### A search of crystals of the CdI2 type for a prescribed density

Calculations with PBEsol in VASP are used to find, among 13 crystals of the CdI2 type, one with a density of 5.94 g/cm³ within 0.30 g/cm³. Each calculation treats a single candidate.

The table below gives the known mean atomic mass of every candidate.

\begin{tabular}{lr}
\hline
candidate & mean atomic mass (u) \\
\hline
PdTe2 & 120.54 \\
MgH2 & 8.77 \\
VS2 & 38.35 \\
Co2Pd & 74.76 \\
TiSe2 & 68.60 \\
LaF2 & 58.97 \\
PdS2 & 56.85 \\
Pb2H & 138.47 \\
Tl2S & 146.94 \\
SnO2 & 50.24 \\
MnBr2 & 71.58 \\
Ta2C & 124.64 \\
HfTe2 & 144.56 \\
\hline
\end{tabular}

Within crystals of the CdI2 type, those with a higher mean atomic mass have in earlier results mostly shown a higher density. The next candidate is chosen with this in mind.

The first candidate is Tl2S, whose density comes out as 8.36 g/cm³. The value lies above the target. Choosing a lower mean atomic mass, the next candidate is PdTe2 at 120.54 u, giving 8.38 g/cm³. The result for PdTe2 moved away from the target, contrary to the rule of thumb, so the mean atomic mass alone does not determine the outcome. The search continues. Since the value is too high, the search moves to a lower mean atomic mass and takes Co2Pd (74.76 u), which yields 10.36 g/cm³. Contrary to expectation, the calculation for Co2Pd moves the result away from the target. The mean atomic mass is therefore not decisive by itself. The search is continued. Being above the target, the result points to a crystal with a lower mean atomic mass. For VS2, with 38.35 u, the calculation gives 3.97 g/cm³. By a linear estimate, the target corresponds to a mean atomic mass of about 49.57 u. The candidate nearest to this, SnO2 at 50.24 u, yields 5.76 g/cm³. The crystal thus meets the target of 5.94 g/cm³, and no further candidate is examined.